## Which strain along [001] under uniaxial stress gives Ca3SbN (Pm-3m) the mean nearest-neighbour distance I wanted

To find the strain along [001] under uniaxial stress that brings the mean nearest-neighbour distance of Ca3SbN (Pm-3m) to 2.5747 Å (within 0.0005 Å), I ran a series of LDA calculations in VASP. Keep in mind that I can only compute at -1.6, -0.8, 0, +0.8 and +1.6 %.

First I tried 0 %. That gives 2.5724 Å. So far the value is too low. We know that stretching a crystal usually moves its atoms apart, so the next setting I tried was +0.8 %. It gave 2.5735 Å. Fitting a straight line to the last two points puts the target near +1.67 %, so I ran the closest available setting, +1.6 %, and got 2.5748 Å. This is close enough to 2.5747 Å, so no further runs were needed.